The minimum optical phonon frequency of crystals with the half-Heusler structure compared with a target value

Which of 12 crystals with the half-Heusler structure has a minimum optical phonon frequency of 322.01 cm⁻¹, within 6.00 cm⁻¹? The minimum optical phonon frequency is calculated for one candidate at a time, with PBEsol in VASP 6.6.1.

The candidates are listed below together with their known mean atomic mass.

| candidate | mean atomic mass (u) |
|---|---|
| ZrPdSi | 75 |
| ScAuSi | 90 |
| CoWSi | 90 |
| VNiP | 47 |
| GaCuPt | 109 |
| InNiSn | 97 |
| TiCoP | 46 |
| CsKTe | 100 |
| YPdSn | 105 |
| PtWSi | 136 |
| NiReSb | 122 |
| TiCuPt | 102 |

In the earlier results for crystals with the half-Heusler structure, the minimum optical phonon frequency was mostly lower for crystals whose mean atomic mass is higher. This trend guided the order in which candidates were examined.

1. The calculation for the first candidate, CsKTe, yields 77.89 cm⁻¹.
2. Since the value is too low, a candidate with a lower mean atomic mass is chosen. TiCoP (46 u) gives 319.51 cm⁻¹.

The target of 322.01 cm⁻¹ is matched within the tolerance by this crystal, and the search was closed after two runs.